The question here is which share of N replaced by P sets the lattice parameter a of Al3GaIn2N6 (P31m) to 6.13 Å, within 0.06 Å, and we answer it with PBE calculations in VASP. Calculations are possible at 0, 33.3, 50, 83.3 and 100 % and at no intermediate or further settings.

At 83.3 %, the first run yields 6.68 Å. This lies above the target, and a single run does not show which way to go, so we make a second run at 50 %, which gives 6.36 Å. A linear estimate from the last two runs places the target near 26 %. We run at 33.3 %, the closest setting available, and obtain 6.12 Å. This is close enough to the target of 6.13 Å, which ends the search after three runs.